At which share of Se replaced by S does the mean nearest-neighbour distance of MoTeSe (single layer) come to 2.524 Å, within 0.004 Å? Calculations with r2SCAN in VASP answer this. Only the settings 0, 33.3, 66.7 and 100 % are available for this search.

The search begins at 33.3 %, which yields 2.547 Å.

Too high so far. Since one run cannot show the direction, the search tries 66.7 % next, which gives 2.536 Å.

The step went the right way and stopped short, so the run at 100 %, further along, follows and gives 2.526 Å.

This lies within the tolerance, so the search stops here.